## The hunt through crystals that contain sulfur for a given mean nearest-neighbour distance

The goal is a crystal with a mean nearest-neighbour distance of 2.67 Å, within 0.03 Å, from a pool of 11 crystals that contain sulfur. Calculations with r2SCAN, run in VASP, check the candidates one by one.

The following table lists the known mean atomic mass of each candidate.

| candidate | mean atomic mass (u) |
|---|---|
| Na2SrSnS4 (I-42m) | 47.57 |
| Si2Sn2SO7 (Cm) | 36.47 |
| Al4CSN2 (I-42m) | 22.50 |
| Cd2TeS (Cm) | 96.12 |
| Ge5Te2S3 (I4/mmm) | 71.45 |
| Mg2ZnGe3S6 (P2/m) | 43.69 |
| Hg4TeSe2S (Cm) | 140.00 |
| Mg3HgSeS3 (P3m1) | 56.08 |
| CdSnPbS3 (P3m1) | 89.08 |
| NiS2 (Pa-3) | 40.94 |
| Zn4Be2Cd3Hg3S12 (Cm) | 66.80 |

Within crystals that contain sulfur, earlier results link a higher mean atomic mass to a larger mean nearest-neighbour distance in most cases. That link steers the choice.

1. We begin with Si2Sn2SO7. Its mean nearest-neighbour distance comes out as 1.73 Å.
2. The value is below the target, so the next choice is Hg4TeSe2S, with a higher mean atomic mass of 140.00 u, and it gives 2.65 Å.

This is the crystal the search was looking for, found after two runs.